Which pressure gives AlNi (CsCl type) the wanted volume per atom

The target is a volume per atom of 11.50 Å³ for AlNi (CsCl type), within 0.03 Å³, and the setting to find is the pressure. The runs used MACE-MPA-0 in MACE. Runs are possible only at 0, 4, 8 and 12 GPa.

The first setting is 0 GPa. The result is 12.00 Å³. The value so far is too high. Since pressure lowers the volume per atom, the next run was 4 GPa, which gave 11.74 Å³. From a straight line through the last two points, the target falls at about 7.7 GPa. At 8 GPa, the nearest setting, the result is 11.51 Å³. That is within the tolerance of the target, so the search ends here.